The task is to find the strain along [100] under uniaxial stress that brings the Fermi velocity of NiCu3 (I4/mmm) to 5.65 ×10⁵ m/s. A deviation of up to 0.01 ×10⁵ m/s is accepted. We use PBEsol in VASP. Only the settings -2, -1, 0, +1 and +2 % are available for runs.

We start at 0 %. The result is 5.59 ×10⁵ m/s. This value is too low. With only one run, the direction is open. A second run at +1 % gives 5.62 ×10⁵ m/s. By a linear estimate from the last two runs, the target lies near +2.0 %. The closest setting is +2 %. Its result is 5.65 ×10⁵ m/s. This is within the tolerance, and the search ends.